A screen of crystals that contain niobium for a chosen transverse speed of sound

Goal: a transverse speed of sound of 3.88 km/s, within 0.10 km/s. Candidates: 12 crystals that contain niobium. Method: SevenNet-0 in SevenNet, one candidate per run. From earlier calculations, the volume per atom of each candidate is known:

| candidate | structure | volume per atom (Å³) |
|---|---|---|
| TaNbW2 | Heusler | 17.08 |
| HfNbO4 | Cmmm | 12.59 |
| TaNbP2 | Imm2 | 16.07 |
| Nb3Sb | Pm-3n | 18.74 |
| TiNbMoN3 | P3m1 | 10.30 |
| Ti3Nb2N5 | R-3m | 10.17 |
| LuScTaNbO8 | P2 | 12.38 |
| Ta2Nb3C2N3 | Amm2 | 11.34 |
| YNbO4 | P2_1 | 12.50 |
| Ti2Ta2NbVC6 | Amm2 | 10.61 |
| TaNb2C3 | Cm | 11.35 |
| TaNb4Ru5 | C2/m | 16.21 |

Earlier results for crystals that contain niobium give a useful rule. A larger volume per atom mostly comes with a lower transverse speed of sound. So the volume per atom guides the choice.

First candidate: TaNbP2. Result: 2.86 km/s. Since the result is too low, we choose a crystal with a smaller volume per atom. This is HfNbO4, at 12.59 Å³. Its result is 2.89 km/s. Too low. We move to a smaller volume per atom and pick Ti3Nb2N5, whose volume per atom is 10.17 Å³. This gives 3.84 km/s. So the search ends with this crystal, close enough to 3.88 km/s.